# Screening crystals that contain lanthanum for a target density

Using MACE 0.3.16 with MACE-MPA-0, I determine which of 11 crystals that contain lanthanum has a density of 4.514 g/cm³, to within 0.100 g/cm³, by calculating one candidate after another. I use the known mean atomic mass of each candidate, given in this table:

| candidate | mean atomic mass (u) |
|---|---|
| NaSrLaTi4PbO12 (P-42m) | 42.0 |
| RbLaSeO (Pmm2) | 79.8 |
| LaCuSeO (P4/nmm) | 74.4 |
| La2TiFeO6 (Amm2) | 47.8 |
| LaGdTeO2 (P3m1) | 91.2 |
| LaInAu (P-62m) | 150.2 |
| LaAl2 (Cmmm) | 64.3 |
| Li2LaNdO4 (I-4m2) | 45.1 |
| LaAl6 (Pm-3m) | 43.0 |
| LaYBr6 (P-6) | 88.4 |
| LaB3O6 (C2) | 26.7 |

Earlier results for crystals that contain lanthanum show that those with a higher mean atomic mass mostly have a higher density. I use this to guide the choice of the next candidate. Run 1: LaInAu, with a density of 9.587 g/cm³. Too high. The next candidate has a lower mean atomic mass: LaAl2 (64.3 u). The result is 4.551 g/cm³. This is the crystal sought. The search is complete.